The mean nearest-neighbour distance of AgPt (R-3m) is to be brought to 2.71 Å, with a tolerance of 0.01 Å, by varying the thickness of a film with (11-20) faces. All values are obtained from PBEsol calculations in VASP. The settings at which a calculation may be performed are restricted to 5.6, 6.9, 8.3 and 9.7 Å.

The first run, at 6.9 Å, gives 2.68 Å. This is too low, and from a single run the direction of the next step cannot be known. A second run is therefore made at 5.6 Å, giving 2.67 Å.

As the last step led away from the target, the next run is placed on the other side, at 8.3 Å, giving 2.69 Å. A further step in the same direction is needed. At 9.7 Å, the calculation gives 2.71 Å. Since this lies within the tolerance, no further run is needed.